**Search over share of S replaced by Se for a target band gap in SnS2 (CdI2 type)**

Below, the share of S replaced by Se is varied for SnS2 (CdI2 type) until its band gap lies within 0.070 eV of 0.702 eV. The calculations were done in the unnamed plane-wave code with rVV10. Keep in mind that runs exist for 0, 12.5, 50 and 87.5 % only.

A first calculation at 12.5 % yields 0.884 eV. That is too high, and one run alone does not show which way to go, so a second run is made at 87.5 %. It gives 0.246 eV.

From a linear estimate based on the last two runs, the target should lie at about 34 %. Running at 50 %, the closest available setting, gives 0.528 eV. The search ends without a match. Between 12.5 % and 50 % the result crosses 0.702 eV, yet both miss the tolerance. 50 % comes closest, giving 0.528 eV. By linear interpolation, the target would be reached near 32 %.